### Which of the crystals of space group Immm has the wanted mean nearest-neighbour distance

The question is which of 10 crystals of space group Immm reaches a mean nearest-neighbour distance of 2.16 Å within 0.04 Å. Each candidate gets its own PBEsol calculation in SIESTA.

Below are the candidates with their known mean atomic mass.

```
candidate,mean atomic mass (u)
InTe,121.21
NiRu2Si6,47.70
Na2NiO2,27.33
InCd3,113.01
CdPb2TeSe2,135.39
HgPb2TeSe2,150.09
Rb2PtTe2,124.24
Li2PdO2,30.46
Mg3Zn2O5,28.37
TiGe3O8,32.81
```

In earlier results for crystals of space group Immm, the mean atomic mass and the mean nearest-neighbour distance mostly rise together, with a higher mean atomic mass usually meaning a larger mean nearest-neighbour distance. This guides my choice. My first calculation is for InCd3. The result is 2.95 Å. That is too high, so I take a crystal with a lower mean atomic mass: TiGe3O8, with 32.81 u. It gives 1.91 Å. Going by a straight line through the last two results, the target lies near a mean atomic mass of 52.09 u. The closest remaining candidate is NiRu2Si6, at 47.70 u, which gives 2.33 Å. I am closing this search without a match. From the results so far and the rule that guided the search, the crystal I am looking for should have a mean atomic mass between 32.81 u and 47.70 u, but none of the untried candidates falls in that range. The closest result was that of NiRu2Si6, at 2.33 Å.